The aim was to find the biaxial strain in the (0001) plane for which the density of NiMoP2 (P-3m1) equals 6.789 g/cm³ to within 0.010 g/cm³. To this end, PBEsol calculations were run with VASP 6.6.1. Runs are available at -1.6, -0.8, 0, +0.8 and +1.6 % only.

The starting point was 0 %, for which 6.853 g/cm³ was found. A value that is too high has been obtained up to this point. Since stretching a crystal usually lowers its density, the setting +0.8 % is selected next, and the result is 6.788 g/cm³. The tolerance is met, and the search is concluded with two runs in total.